The question is which of 8 yttrium vacancies reaches a defect formation energy of 9.104 eV, within 0.300 eV. Candidates are calculated one after another using r2SCAN+rVV10 in the unnamed plane-wave code.

Maximum shift of a host atom of each candidate, from earlier calculations:

| candidate | crystal structure | defect | max. shift of a host atom (Å) |
|---|---|---|---|
| YNbO4 | C2/c | Y vacancy, cell of 23 atoms | 0.370 |
| YTaO4 | P2/c | Y vacancy, cell of 23 atoms | 0.285 |
| Y3Sc4N7 | C2/m | Y vacancy (site 2 of 2), cell of 41 atoms | 0.172 |
| LaY3O6 | P3m1 | Y vacancy (site 2 of 3), cell of 29 atoms | 0.602 |
| Y2ScAlO6 | R3 | Y vacancy (site 2 of 2), cell of 39 atoms | 0.343 |
| Y2CS | R-3m | Y vacancy, cell of 27 atoms | 0.224 |
| Y2Mn2O7 | Fd-3m | Y vacancy, cell of 43 atoms | 0.247 |
| YIr2Si2 | I4/mmm | Y vacancy, cell of 24 atoms | 0.048 |

For yttrium vacancies, earlier calculations found a higher defect formation energy mostly where the maximum shift of a host atom is larger. The next candidate is picked on that basis.

1. First candidate: the Y vacancy in LaY3O6, with a defect formation energy of 14.325 eV.
2. The value lies above the target. A smaller maximum shift of a host atom is called for, and the Y vacancy in YNbO4, at 0.370 Å, gives 16.050 eV.
3. Against the rule of thumb, the Y vacancy in YNbO4 moved the result away from the target. So the maximum shift of a host atom is not the only factor. Searching on. Since the value is too high, the Y vacancy in Y3Sc4N7 is tried next for its smaller maximum shift of a host atom of 0.172 Å. It gives 9.230 eV.

That matches the target of 9.104 eV within the tolerance. Search done after three runs.